Question: at which biaxial strain in the (10-10) plane does the mean nearest-neighbour distance of Ti3Nb2Al3 (P6_3/mcm) reach 2.6500 Å, within 0.0010 Å? Calculations with PET-MAD-S 1.6 in UPET 0.3.1 answer it. Runs are available only at -1.5, -0.75, 0, +0.75 and +1.5 %.

The search starts at +0.75 %. The result is 2.6758 Å. The value so far is too high. Since stretching a crystal usually moves its atoms apart, the next setting is −0.75 %. It gives 2.6611 Å. A straight line through the last two runs reaches the target at about −1.88 %. The nearest setting available is −1.5 %. It gives 2.6506 Å. This is within the tolerance. The search ends.

The table below gives every run described above, in order.

```
strain (%),mean nearest-neighbour distance (Å)
0.75,2.6758
-0.75,2.6611
-1.5,2.6506
```